### On the pressure required for a given lattice parameter c of Ga5As3N2 (Imm2)

The task is to find the pressure at which the lattice parameter c of Ga5As3N2 (Imm2) reaches 4.90 Å, within 0.01 Å. This is answered by calculations with PET-MAD-S 1.6 in UPET. Calculations can be carried out only at the following settings: 0, 3, 6 and 12 GPa.

At 0 GPa, the first calculation yields 5.10 Å. It is known that pressure usually shortens the lattice parameters. As the value so far is too high, the next setting lies on the side this indicates, and the run at 3 GPa gives 5.04 Å. Drawing a straight line through the last two points puts the target near 10.0 GPa. The next run is therefore made at 12 GPa, the nearest available setting, and gives 4.90 Å. This lies within the tolerance of the target value, and no further runs are needed.